The aim here is to find the share of As replaced by Sb that gives AlTlAsP (P3m1) a lattice parameter a of 4.2946 Å, within 0.0090 Å. I ran the calculations with PBEsol in VASP. The settings are limited to 0, 33.3, 66.7 and 100 %, so any run has to use one of them.

I began with a run at 0 % and got 4.1214 Å. The first run, made at the limit of the available settings, produced a value that was too low. All remaining candidates therefore lay on one side of it, and of these I took 66.7 %, which gave 4.2396 Å. A linear estimate from the last two runs points to about 98 %. I used 100 %, the closest available setting, and it gave 4.3005 Å. Since this lies within the tolerance, no further runs were needed. The search took three runs in total.